## Finding a crystal with a specified band gap among crystals that contain magnesium

Which of 8 crystals that contain magnesium has a band gap of 0.454 eV, within 0.100 eV? This was determined by calculating the band gap of one candidate at a time in Quantum ESPRESSO with PBE. Geometries were taken from a previous relaxation with PBEsol. Already known for each candidate is the mean atomic mass, as listed here:

```
candidate    structure  mean atomic mass (u)
MgNi4Ge          P-6m2                    55
MgPbTeSe           R3m                   110
MgCd2Se3          P3m1                    81
MgZn3Si4O12         C2                    26
BaMg2Bi2         P-3m1                   121
MgF2              Pa-3                    21
SrMgZrHfO6        Pmm2                    48
Mg4SiGeO8        F-43m                    23
```

Since earlier results for crystals that contain magnesium show that a smaller band gap is mostly found together with a higher mean atomic mass, the candidates were chosen accordingly.

A first calculation for SrMgZrHfO6 yields 2.962 eV. As the result is above the target, MgCd2Se3 was chosen next for its higher mean atomic mass (81 u). This gives 1.044 eV. The value is too high. A candidate with a higher mean atomic mass, MgPbTeSe at 110 u, was calculated next and yields 0.448 eV. The search therefore stops here, since this is the crystal that was sought.